This section seeks, among 10 crystals that contain indium, a crystal whose effective electron mass equals 0.05 mₑ to within 0.01 mₑ, with each candidate calculated in turn using PBEsol as implemented in SIESTA 5.4.2. As a starting point, the table below collects the minimum direct gap of each candidate, as obtained in earlier calculations.

| candidate | structure | minimum direct gap (eV) |
|---|---|---|
| YSc2In3N6 | P3m1 | 1.6 |
| LaSc4InN6 | C2/m | 1.4 |
| In2BrN | R3m | 0.7 |
| ScInN2 | P-3m1 | 1.1 |
| GaInCdTe4 | I-4 | 1.0 |
| Al2In4AsP5 | Pmm2 | 1.1 |
| ScInO3 | R3m | 2.1 |
| Sc2AlInO6 | R3 | 3.3 |
| In4SeC2S | I-4 | 0.5 |
| Cs2InAgF6 | Fm-3m | 1.8 |

Earlier results for crystals that contain indium show that those with a larger minimum direct gap mostly have a larger effective electron mass, and this trend guides the choice of candidates.

1. Starting with Cs2InAgF6, the calculation gives an effective electron mass of 0.41 mₑ.
2. Because the value exceeds the target, In4SeC2S is tried next, since its minimum direct gap of 0.5 eV is smaller. It returns 0.05 mₑ.

The search therefore ends with this crystal, which matches the target of 0.05 mₑ after two runs.